## Finding the strain along [0001] under uniaxial stress that gives GaAlP2 (P3m1) a chosen mean nearest-neighbour distance

The aim is to find the strain along [0001] under uniaxial stress at which GaAlP2 (P3m1) has a mean nearest-neighbour distance of 2.3627 Å, within 0.0007 Å. The runs use PET-MAD-S 1.6 in UPET. The possible settings are -1.6, -0.8, 0, +0.8 and +1.6 %. Values between them were not calculated.

The search starts at +0.8 %. This gives 2.3666 Å. The last result was too high. In general, stretching a crystal usually moves its atoms apart. This led to -0.8 % as the next setting, with a result of 2.3622 Å.

The value is within the tolerance of the target, so the search stopped. Interpolation between the runs gives exactly 2.3627 Å at about -0.618 %.